Which of 13 crystals of space group I4/mmm has a Debye temperature of 168.56 K, within 20.00 K? We calculate the Debye temperature one candidate at a time with PBEsol in the unnamed code.

We start from the mean nearest-neighbour distance of each candidate, which earlier calculations provide. These values appear in the table below.

\begin{tabular}{lr}
\hline
candidate & mean nearest-neighbour distance (Å) \\
\hline
AlCuPt2 & 2.6315 \\
Y2CuO4 & 2.0907 \\
Al4CuW & 2.5802 \\
Ga7In & 2.8800 \\
Nb2Mo & 2.7584 \\
NbNi2Si2 & 2.3375 \\
Sc2AlN3 & 2.0914 \\
Ce2CuO4 & 2.1695 \\
InAu2 & 2.8172 \\
TaNi2Si2 & 2.3340 \\
Sc2InN3 & 2.2132 \\
Nb8Sn & 2.8130 \\
Al4CuMo & 2.5731 \\
\hline
\end{tabular}

Earlier results for crystals of space group I4/mmm show that those with a larger mean nearest-neighbour distance mostly have a lower Debye temperature. We use this to guide the choice. For Sc2InN3, the first candidate, we get 690.46 K. Since the value is too high, we try Ga7In, which has a larger mean nearest-neighbour distance (2.8800 Å). It gives 161.03 K. The search therefore ends with this crystal as the one we are looking for.